# Finding the shear strain between [0001] and [1-100] that gives Zr5Sn3O (P6_3/mcm) a chosen mean nearest-neighbour distance

For Zr5Sn3O (P6_3/mcm), the mean nearest-neighbour distance depends on the shear strain between [0001] and [1-100]. The search seeks a mean nearest-neighbour distance of 2.65 Å, within 0.01 Å. The calculations use UPET with PET-OMAD-S. Runs can be made at 0, +2.25, +4.5 and +6.75 % only.

At 0 %, the first result is 2.67 Å.

A result that is too high at an extreme setting leaves settings on one side only. The search therefore continued with +2.25 %. This run gave 2.65 Å. This is within the tolerance, and the search ended.